The question is which of 13 crystals of three elements has a maximum atomic spin moment of 1.350 μB, within 0.100 μB. The maximum atomic spin moment is calculated for one candidate at a time with PBEsol in VASP. For each candidate, the table below lists the mean nearest-neighbour distance from earlier calculations.

| candidate | structure | mean nearest-neighbour distance (Å) |
|---|---|---|
| Zr5CrN6 | Pmmm | 2.22 |
| FePd6Pt | Cmcm | 2.70 |
| MnCoBi | Pnma | 2.53 |
| FeCoPd | I4mm | 2.45 |
| V6AlGe | Pm-3 | 2.42 |
| LiCo2O4 | spinel | 1.88 |
| Fe3MoGe4 | R3 | 2.38 |
| CdCu2O3 | P3m1 | 1.99 |
| LaCrO3 | R-3c | 2.04 |
| Mn2CoRh | Heusler | 2.52 |
| Fe2CuPd | P3m1 | 2.56 |
| MnFe4Co | Pm | 2.41 |
| ZrAlFe4 | Pmma | 2.46 |

For crystals of three elements, those whose mean nearest-neighbour distance is larger have mostly had a maximum atomic spin moment that is larger as well, according to earlier results. That guides which candidate comes next.

Starting with ZrAlFe4, the maximum atomic spin moment is 1.735 μB. Since the value is too high, a smaller mean nearest-neighbour distance is needed. Fe3MoGe4 has 2.38 Å and gives 1.321 μB. So this is the crystal that fits the target of 1.350 μB. The search ends after two runs.